The search covers 14 crystals that contain calcium, looking for a formation energy of −2.9224 eV/atom within 0.1000 eV/atom, and each candidate is calculated individually with PBEsol in VASP 6.6.1. The candidates and their mean nearest-neighbour distances, as obtained in earlier calculations, are as follows:

```
candidate   structure  mean nearest-neighbour distance (Å)
Ca6SnO8         Fm-3m                                 2.25
CaYAsS         P4/mmm                                 2.85
CaMo6S8           R-3                                 2.42
Ca3NbAlO7        I4mm                                 2.01
BaCaC2O6         R-3m                                 1.56
CaLa2CrO6         R-3                                 2.04
SrCaSn2O6        Amm2                                 2.12
CaLi2ZrS4          Pc                                 2.55
CaHg5          P6/mmm                                 3.04
Ca3ZnSe4        Pm-3m                                 2.88
SrCaMg4Bi4       P2/m                                 3.00
CaLa3As3S       P-6m2                                 2.88
CaCd        CsCl type                                 3.27
CaMg2BiN       P4/mmm                                 2.44
```

Since earlier results for crystals that contain calcium show that a larger mean nearest-neighbour distance mostly comes with a higher formation energy, that relation is used to decide which candidate to try. The first candidate is Ca3ZnSe4, and its formation energy comes out at −1.5537 eV/atom. That is too high, so the next candidate should have a mean nearest-neighbour distance that is smaller: Ca6SnO8, with 2.25 Å. It gives −2.8418 eV/atom. This is the one we were after, which ends the search after two runs.